Search for the strain along [0001] under uniaxial stress that brings the transverse strain of InAlN2 (P3m1) to 0.289 %, within 0.030 %. The values are calculated with LDA in Quantum ESPRESSO 7.5. Runs can be made only at -1, -0.5, +0.5 and +1 %. Settings in between cannot be run.

Start at +1 %. Result: -0.253 %.

Because a crystal that is stretched in one direction usually shrinks across it and the current value is too low, the next setting to try is -0.5 %. This yields 0.133 %.

From the last two runs, a straight line puts the target at about -1.11 %. At -1 % the value is 0.270 %.

The tolerance is met. The search stops here.